Finding the pressure that gives Zn3P2 (Ia-3) the wanted volume per atom

To find out which pressure brought the volume per atom of Zn3P2 (Ia-3) to 17.5 Å³ (within 0.2 Å³), I did a series of calculations in VASP with PBEsol. Runs were possible at 0, 5, 10, 15 and 20 GPa and at no other settings.

At 15 GPa, the first result was 15.6 Å³. With the result too low, I used the fact that pressure lowers the volume per atom to pick the side of the next step. 10 GPa gave 16.2 Å³.

A straight line through the last two runs reached the target at about −0.8 GPa. The nearest available setting was 0 GPa, which gave 17.9 Å³. The target lay between the results at 0 GPa and 10 GPa, so the next run was at 5 GPa, between the two. It gave 17.0 Å³. Neither 0 GPa nor 5 GPa gave a result within the tolerance, although these two neighbouring settings straddled 17.5 Å³. Interpolating linearly between them gave about 2.2 GPa. Of the two, 0 GPa came closest with 17.9 Å³.

For reference, these were all the runs, in the order they were done:

```json
[
  {"pressure (GPa)": 15, "volume per atom (Å³)": 15.6},
  {"pressure (GPa)": 10, "volume per atom (Å³)": 16.2},
  {"pressure (GPa)": 0, "volume per atom (Å³)": 17.9},
  {"pressure (GPa)": 5, "volume per atom (Å³)": 17.0}
]
```